The task is to locate the strain along [001] under uniaxial stress for which the density of HfV3Si8 (Amm2) equals 5.514 g/cm³, with a tolerance of 0.004 g/cm³. All runs use PET-OMat-S in UPET 0.3.1. Runs can be carried out at -1.5, -0.75, 0, +0.75 and +1.5 %, and at no other settings.

A first calculation is made at +1.5 % and gives 5.492 g/cm³. As the result is too low and stretching a crystal usually lowers its density, the search moves to 0 %. That run gives 5.536 g/cm³.

According to a linear estimate from the last two runs, the target lies at about +0.75 %. A run at the nearest available setting, +0.75 %, gives 5.514 g/cm³. This lies within the tolerance, and the search ends.